# A target bulk modulus among crystals of two elements

Here the target is a bulk modulus of 52.7 GPa, within 5.0 GPa. There are 10 crystals of two elements to choose from. We work through them one at a time with PBEsol in VASP 6.6.1.

From earlier calculations we have the volume per atom of all candidates. The table lists them.

| candidate | structure | volume per atom (Å³) |
|---|---|---|
| ThCo2 | cubic Laves | 15.0 |
| Au2Sb | cubic Laves | 20.2 |
| InSb | zinc blende | 34.7 |
| CaCu5 | P6/mmm | 14.6 |
| Nb7Au | Im-3m | 17.3 |
| Ti2Ni | antifluorite | 16.0 |
| InTe | P6_3/mmc | 36.2 |
| BeSe | wurtzite | 16.9 |
| LaBi | rock salt | 35.2 |
| Al5Cu | Pmmm | 15.2 |

Earlier work on crystals of two elements helps here. In those crystals, the bulk modulus mostly falls as the volume per atom rises. So we pick candidates accordingly.

We begin with Ti2Ni. It gives 129.1 GPa. That is too high. So we pick a crystal with a larger volume per atom: LaBi, whose volume per atom is 35.2 Å³. It gives 53.0 GPa. The search ends here. This crystal is the one.